We search for the pressure that brings the lattice parameter a of ZrHfN (Cmmm) to 7.454 Å within 0.010 Å, using PBEsol in Quantum ESPRESSO. We can run calculations only at 0, 4, 8 and 16 GPa.

A first calculation at 0 GPa returns 7.482 Å. The current result is too high, and pressure usually shortens the lattice parameters. The search therefore tries 4 GPa next and obtains 7.433 Å. No setting meets the tolerance. The target of 7.454 Å lies between the results for the neighbouring settings 0 GPa and 4 GPa, but neither result comes close enough. The nearer one is 4 GPa, with 7.433 Å, and a straight line between the two results reaches the target at about 2.3 GPa.